One at a time, 14 crystals that contain arsenic are calculated with PBE+D3(BJ) in GPAW until one has an effective electron mass of 0.101 mₑ, within 0.010 mₑ. The structures had been relaxed beforehand with PBE. The table lists the minimum direct gap for each candidate, taken from earlier calculations.

```json
[
  {"candidate": "Ga3In3As2P4 (Cm)", "minimum direct gap (eV)": 0.31},
  {"candidate": "AlGa3AsP3 (Cm)", "minimum direct gap (eV)": 1.35},
  {"candidate": "Al2B3As5 (C2)", "minimum direct gap (eV)": 1.62},
  {"candidate": "Al2AsP (R3m)", "minimum direct gap (eV)": 2.10},
  {"candidate": "AlCuAsBr (I2_12_12_1)", "minimum direct gap (eV)": 1.14},
  {"candidate": "AlIn2As2P (Cm)", "minimum direct gap (eV)": 0.46},
  {"candidate": "Al6SbAs3P2 (Cm)", "minimum direct gap (eV)": 1.33},
  {"candidate": "AlGa7As5P3 (Cm)", "minimum direct gap (eV)": 0.80},
  {"candidate": "Al2InAsP2 (P3m1)", "minimum direct gap (eV)": 0.94},
  {"candidate": "Ba4MgZnAs4 (I222)", "minimum direct gap (eV)": 0.72},
  {"candidate": "Al5Sb2As2P (Cm)", "minimum direct gap (eV)": 0.92},
  {"candidate": "AlB2AsP2 (P3m1)", "minimum direct gap (eV)": 1.40},
  {"candidate": "Ga5As4P (I-4)", "minimum direct gap (eV)": 0.47},
  {"candidate": "AlGa5As3P3 (Pm)", "minimum direct gap (eV)": 1.00}
]
```

Earlier results for crystals that contain arsenic show that those with a larger minimum direct gap mostly have a larger effective electron mass. This guides the choice here, though the rule is drawn from crystals that contain arsenic only. For Al6SbAs3P2, the first candidate, the effective electron mass is 0.176 mₑ. Since the value is too high, AlGa5As3P3 is chosen for its smaller minimum direct gap of 1.00 eV. Its result is 0.075 mₑ. A straight line through the two latest results meets the target at a minimum direct gap of about 1.08 eV. AlCuAsBr (1.14 eV) is the nearest still untried, and it gives 0.173 mₑ. Nothing suitable turned up in three runs. The guiding rule, applied to the results to date, places the minimum direct gap between 1.00 eV and 1.14 eV. No untested candidate lies in that interval. The closest value was that of AlGa5As3P3, at 0.075 mₑ.